Finding the biaxial strain in the (001) plane at which YH3 (Fm-3m) reaches a target in-plane stress

The question is which biaxial strain in the (001) plane gives YH3 (Fm-3m) an in-plane stress of −0.70 GPa, with a tolerance of 0.20 GPa. PBEsol calculations in GPAW 26.7.0 settle it. Runs are restricted to -2.4, -1.2, +1.2 and +2.4 %, and the search is confined to these settings.

First, −1.2 %: the run gives −0.23 GPa. It is known that more stretching needs more tensile stress. Because the current value is too high, the next run used −2.4 % and obtained −1.02 GPa. No setting reaches the target. The neighbouring settings −2.4 % and −1.2 % bracket −0.70 GPa, but neither result is within the tolerance. The closer one is −2.4 %, at −1.02 GPa, and a straight line between the two results would reach the target at about −1.9 %.